The aim is to find which of 12 crystals that contain indium has an elastic constant C44 of 58.2 GPa, within 3.0 GPa. The elastic constant C44 is calculated with MACE-MPA-0 in MACE 0.3.16, one candidate at a time.

Earlier calculations provide the volume per atom for every candidate. These values are collected in the following table.

| candidate | structure | volume per atom (Å³) |
|---|---|---|
| ScInBi2O6 | R-3 | 14.955 |
| In2Ni | I4/mcm | 18.888 |
| In5AsP4 | I-4m2 | 27.248 |
| YInO3 | R32 | 14.201 |
| AlInSbN | P3m1 | 22.254 |
| Mg4InSb | R-3m | 26.388 |
| MnIn2AgS4 | I-42m | 24.959 |
| AlInNi2 | P4/mmm | 13.905 |
| In4NiAg | I422 | 20.947 |
| In3Te4 | Fd-3m | 34.806 |
| In2CO | P-6m2 | 15.691 |
| Ti2InCu | I4/mmm | 16.982 |

Among crystals that contain indium, a larger volume per atom has mostly gone together with a lower elastic constant C44 in earlier results, and the search uses this as a guide.

For AlInSbN, the first candidate, the result is 24.6 GPa. As the result falls short of the target, we turn to a crystal with a smaller volume per atom, namely YInO3 (14.201 Å³), which yields 56.3 GPa. This crystal meets the requirement, and the search is complete after two runs.